For RbAsO2 (Pbcm), we look for the share of Rb replaced by Cs at which the formation energy comes to -1.667 eV/atom, allowing 0.001 eV/atom either way. We use r2SCAN in VASP for each calculation. Only the settings 0, 25, 50, 75 and 100 % can be used for the runs, so we have to pick from this list.

We start at 100 % and get -1.656 eV/atom. Here is what we know so far: the first run used the end of the range, and its value is too high. The remaining settings all lie on one side of it. Trying 50 % next, we get -1.660 eV/atom.

We moved in the right direction, but not far enough yet. The next run is at 25 %, and it gives -1.667 eV/atom. Good, that lies within the tolerance of the target value. The search ends here.